Tuning the volume per atom of WS2 (P6_3/mmc) through the strain along [11-20] under uniaxial stress

Our question concerns WS2 (P6_3/mmc): what strain along [11-20] under uniaxial stress brings its volume per atom to 17.316 Å³, give or take 0.020 Å³? To find out, we run PBE+D3(BJ) calculations in the unnamed code. You are limited to the settings -1, 0, +1 and +2 %, and no runs can be made at values in between.

At 0 %, where we start, the calculation gives 17.433 Å³. Our current result is too high, and we know that stretching a crystal usually gives it more volume. This tells us which side of the range to search, and the next run, with -1 %, gives 17.316 Å³. That is close enough to the target of 17.316 Å³, and the search stops after two runs.